**Electron affinity across films with (10-10) faces: locating a target value**

The search covers 13 films with (10-10) faces, looking for an electron affinity of 1.4 eV with a tolerance of 0.1 eV. Each candidate is calculated separately with PBEsol in the unnamed code.

The following table collects the band gap of each candidate from earlier calculations.

| candidate | crystal structure | film | band gap (eV) |
|---|---|---|---|
| ThNa2F6(10-10) | P-62m | 20.7 Å | 6.55 |
| AlInCu2O4(10-10) | P-3m1 | 5.3 Å | 0.69 |
| InAs(10-10) | wurtzite | 14.9 Å | 0.41 |
| LiAgCl2(10-10) | R-3m | 7.5 Å | 2.25 |
| LaYO3(10-10) | R32 | 3.5 Å | 3.24 |
| MgZnSe2(10-10) | R-3m | 7.7 Å | 0.32 |
| In6SbAs3P2(10-10) | P31m | 19.3 Å | 0.54 |
| AcN(10-10) | wurtzite | 3.7 Å | 0.23 |
| CsCaBr3(10-10) | P6_3/mmc | 13.4 Å | 4.24 |
| Mg2Zn3CdO6(10-10) | P31m | 14.9 Å | 1.43 |
| GaAs(10-10) | wurtzite | 13.8 Å | 0.84 |
| In2S3(10-10) | R-3c | 5.7 Å | 1.90 |
| SiGe(10-10) | R-3m | 5.7 Å, H-capped | 1.54 |

Earlier results for films with (10-10) faces show that those with a larger band gap mostly have a smaller electron affinity, and this guides the choice of candidates.

The search opens with LaYO3(10-10), at 1.7 eV.

Since the result exceeds the target, the next choice is CsCaBr3(10-10), whose band gap of 4.24 eV is larger. It yields 1.9 eV.

The result for CsCaBr3(10-10) moved away from the target, against the rule of thumb, so the band gap is not all that matters. The search continues. A value that is too high calls for a larger band gap, so ThNa2F6(10-10), whose band gap is 6.55 eV, is calculated next, giving 1.3 eV.

This is the crystal sought, and the search ends.